A search over films with (110) faces that contain copper for a given work function

Which of these 12 films with (110) faces that contain copper has a work function of 4.93 eV, within 0.04 eV? To find out, I calculate the work function for one candidate at a time with PBEsol in GPAW.

From earlier calculations, the mean nearest-neighbour distance of each candidate is already known. Here they are:

```
candidate,crystal structure,film,mean nearest-neighbour distance (Å)
AlCu2Au(110),Pmmm,4.4 Å,2.590
NiCu(110),P4/mmm,14.0 Å,2.450
Al2NiCu(110),P4/mmm,8.2 Å,2.467
ScInCu2(110),Heusler,8.9 Å,2.702
TiCu2Au(110),P4/mmm,6.7 Å,2.599
MgCuSn(110),half-Heusler,4.4 Å,2.600
Mg2CuAu(110),–,"9 Å, Cu at the surface",2.696
CuRh2(110),–,"8 Å, Cu at the surface",2.565
CoCuSi(110),–,"8 Å, Cu at the surface",2.252
LuInCu2(110),Heusler,6.8 Å,2.741
Al2Cu(110),antifluorite,10.1 Å,2.474
CoCu3(110),Pmmm,4.1 Å,2.411
```

In earlier results for films with (110) faces that contain copper, the ones with a larger mean nearest-neighbour distance were mostly the ones whose work function was smaller, and that guided the order of the search. First came AlCu2Au(110). Its work function came out at 4.77 eV. The value is too low, so the next choice was CuRh2(110), whose mean nearest-neighbour distance is smaller at 2.565 Å. It came out at 4.86 eV. Since the result is below the target, I moved to a smaller mean nearest-neighbour distance and took Al2Cu(110) (2.474 Å), which gave 4.58 eV. The result for Al2Cu(110) did not follow the rule of thumb and moved away from the target. The mean nearest-neighbour distance is clearly not the only thing that matters, so I kept going. Since the result is below the target, I moved to a smaller mean nearest-neighbour distance and took CoCu3(110) (2.411 Å), which gave 4.94 eV. That matches the target of 4.93 eV within the tolerance, so this is the crystal I was looking for. It took four runs to find it.